For FeCoO4 (single layer), runs with PBE+U in GPAW 26.7.0 with local orbitals were used to locate the biaxial strain in its plane that gives a maximum atomic spin moment of 3.32 μB ± 0.01 μB. Prior to these calculations, all structures had been relaxed using PBEsol. Results exist for the settings 0, +1, +2 and +3 % only. Intermediate settings were not computed.

Starting at +1 %, the value obtained is 3.20 μB. The value is lower than required. A second run, at +2 %, is needed to see which way it changes, and it gives 3.26 μB. A straight line through the last two runs reaches the target at about +3.0 %. The nearest available setting is +3 %, which gives 3.32 μB. The result is close enough to 3.32 μB, so no further runs are needed. The search took three runs.

The table below summarises the runs described above, listed in the sequence in which they were made.

```
strain (%)  max. spin moment of an atom (μB)
1                                       3.20
2                                       3.26
3                                       3.32
```